The goal is a crystal with a band gap of 1.322 eV. A deviation of up to 0.060 eV is accepted. There are 14 crystals that contain yttrium to choose from. We calculate them one by one with LDA in FLEUR. All structures were first relaxed with PBE. The calculations here used those structures. For all candidates, the mean atomic mass is known in advance. It is given below.

```
candidate    structure  mean atomic mass (u)
YSc2AlIn2N6         C2                 43.29
Y2AlN3           P-3m1                 41.14
Y3AlN4            R-3m                 43.72
YScInN3           I4mm                 48.45
Y2ScSb3           Immm                 98.01
YScO3             R-3c                 36.37
YInN2           P4/nmm                 57.94
YCoGe5          P4/mmm                 73.00
YAuAs2          P4/nmm                108.93
YMg          CsCl type                 56.61
YAlP2             P3m1                 44.46
YSc2BiO6         P-3m1                 48.38
Y2GaInN4         I-4m2                 52.30
YSc2Al2InN6         C2                 35.97
```

Among crystals that contain yttrium, earlier results link a higher mean atomic mass to a smaller band gap in most cases. This guides the search.

The first candidate is YCoGe5. Its band gap comes out at 0.000 eV. The result is too low. We turn to a lower mean atomic mass and choose YSc2AlIn2N6 (43.29 u). It yields 1.494 eV. The last two results define a straight line. It meets the target at a mean atomic mass of about 46.71 u. YSc2BiO6, at 48.38 u, is nearest among those left. It yields 1.358 eV. The crystal matches the target within the tolerance. The search ends.